It is asked which of 9 crystals of space group P6_3/mmc that contain sulfur has a density of 1.970 g/cm³, within 0.200 g/cm³. The density is calculated with r2SCAN in the unnamed plane-wave code for one candidate at a time. Values of the mean atomic mass, known beforehand for every candidate, are collected in the following table.

| candidate | mean atomic mass (u) |
|---|---|
| BaZrS3 | 65 |
| AlAgS2 | 50 |
| BaTaS3 | 83 |
| Nb2CS | 57 |
| LiAlS2 | 25 |
| AlAuS2 | 72 |
| Cs2S | 99 |
| AlCuS2 | 39 |
| MgS2 | 29 |

The choice is guided by a trend seen in earlier results for crystals of space group P6_3/mmc that contain sulfur: among them, a higher mean atomic mass mostly goes with a higher density.

For the first candidate, BaZrS3, the calculation gives 4.175 g/cm³. To lower the result, a crystal with a lower mean atomic mass is required, and MgS2, with 29 u, is selected. It gives 2.387 g/cm³. Since the value exceeds the target, a candidate with a lower mean atomic mass is chosen, namely LiAlS2 (25 u). The calculation yields 2.089 g/cm³. Since this value lies within the tolerance, the crystal is identified as the one that was sought, three runs having been made in all.